Search over biaxial strain in the (0001) plane for a given elastic constant C33 of SiC (P3m1)

Using Quantum ESPRESSO 7.5 with PBEsol, a series of runs is made to locate the biaxial strain in the (0001) plane at which the elastic constant C33 of SiC (P3m1) matches 514 GPa to within 2 GPa. Calculations can be run only at the following settings: -1.5, -0.75, 0, +0.75 and +1.5 %.

A first calculation at 0 % returns 502 GPa. Too low so far. A second run, needed to establish the direction, is made at −0.75 % and returns 513 GPa. The target is reached to within tolerance, and the search ends.